At which strain along [100] under uniaxial stress does the volume per atom of CsPbBr2Cl (P4/mmm) reach 41.56 Å³, give or take 0.07 Å³? Calculations with PBE in Quantum ESPRESSO 7.5 can answer that. Runs are possible at -4.5, -3, -1.5 and 0 %, and at no other settings.

We start at -4.5 % and get 40.20 Å³. Physics gives a clear hint here, since stretching a crystal usually gives it more volume. As the value so far is too low, the next step is -1.5 %, which yields 41.09 Å³. The last two runs, joined by a straight line, reach the target at roughly +0.1 %. So the next run is at 0 %, the nearest setting available, giving 41.54 Å³. That is close enough, and the search ends.